**Finding the strain along [100] under uniaxial stress that gives Nb2VWO8 (Pm) a chosen uniaxial stress**

At which strain along [100] under uniaxial stress does the uniaxial stress of Nb2VWO8 (Pm) equal 2.4 GPa, within 0.5 GPa? Calculations with PBEsol in the unnamed code settle it. The search is limited to -3, -1.5, +1.5 and +3 %. Runs cannot be made at any other setting.

At -3 %, the first calculation gives -4.1 GPa. The value so far is too low. It is known that more stretching needs more tensile stress. The next setting is therefore -1.5 %. It gives -2.2 GPa.

The last two runs suggest, on a straight line, a setting of about +2.1 %. The nearest available one is +1.5 %. At +1.5 %, the value is 2.4 GPa. This lies within the tolerance. The search took three runs.